### Searching over share of P replaced by Sb for a target volume per atom in Ga5AsP4 (Cm)

The aim here is to find the share of P replaced by Sb that gives Ga5AsP4 (Cm) a volume per atom of 26.96 Å³, within 0.20 Å³. I ran the calculations with PBEsol in the unnamed code. The available settings are 0, 12.5, 50, 87.5 and 100 %. No runs are possible between or beyond these values.

I began with a run at 50 % and got 23.75 Å³.
The value is too low, and one run alone does not show the direction. A second run at 0 % gave 20.59 Å³.
This took the value further from the target. I went the other way, to 87.5 %, and got 26.46 Å³.
Drawing a straight line through the last two results, I expected the target near 95 %. The closest setting I could use was 100 %, which gave 27.37 Å³.
No setting met the tolerance. The target of 26.96 Å³ lies between the results for 87.5 % and 100 %, which are neighbouring settings, but neither result is close enough. The closer of the two is 100 %, at 27.37 Å³. A straight line between the two results reaches the target at about 94 %.